Which of 10 crystals of two elements has an effective electron mass of 0.32 mₑ, within 0.01 mₑ? The effective electron mass is calculated for one candidate at a time, with LDA in Elk. The crystal structures were relaxed beforehand with another method, PBE.

The band gap of every candidate is known from earlier calculations. We list them below.

| candidate | structure | band gap (eV) |
|---|---|---|
| KBr | rock salt | 3.9 |
| SnC7 | P-43m | 1.4 |
| PbTe | rock salt | 0.7 |
| Li2S | antifluorite | 3.2 |
| CdS | zinc blende | 0.8 |
| PbS | rock salt | 0.4 |
| CuI | zinc blende | 0.9 |
| Li2O | antifluorite | 4.8 |
| AlP | zinc blende | 1.5 |
| PbSe | rock salt | 0.3 |

Among crystals of two elements, a larger band gap mostly goes with a larger effective electron mass. This follows from earlier results and guides the search.

The search begins with PbTe. Its effective electron mass is 0.13 mₑ.

The result is below the target. The next choice is Li2S, with a larger band gap of 3.2 eV. It gives 0.40 mₑ.

Since the value is too high, we move to a smaller band gap. The candidate is AlP (1.5 eV), which gives 0.32 mₑ.

This crystal meets the target. The search took three runs.